We sought, among 13 crystals with the zinc-blende structure, one with a lattice parameter a of 5.70 Å, within 0.09 Å. The lattice parameter a was calculated for one candidate at a time, using CHGNet 0.3.0 in the chgnet package. The table below lists the known mean atomic mass of each candidate.

```
candidate  mean atomic mass (u)
PtGe                        134
GaP                          50
MgO                          20
CdO                          64
GeTe                        100
AlN                          20
InSb                        118
MgTe                         76
SnS                          75
GaBi                        139
GaAs                         72
TlBr                        142
BN                           12
```

In earlier results for crystals with the zinc-blende structure, those with a higher mean atomic mass were mostly found to have a larger lattice parameter a, and the candidates were selected accordingly.

Starting with GaBi, we obtain a lattice parameter a of 6.43 Å. Next, GeTe was chosen for its lower mean atomic mass of 100 u, since the previous value was too high. It yields 6.64 Å. Against the expected trend, GeTe moved the result further from the target. Since the mean atomic mass does not account for everything, we continued. Being too high, the value calls for a lower mean atomic mass. For CdO, with 64 u, the result is 5.16 Å. Following the linear estimate of about 77 u for the mean atomic mass, the next candidate was MgTe (76 u), which yields 6.51 Å. From the last two results, a straight line meets the target at a mean atomic mass of roughly 69 u. Among those left, GaAs is nearest with 72 u, and its result is 5.74 Å. With this result within the tolerance, the crystal meets the target of 5.70 Å, and no further candidates were examined.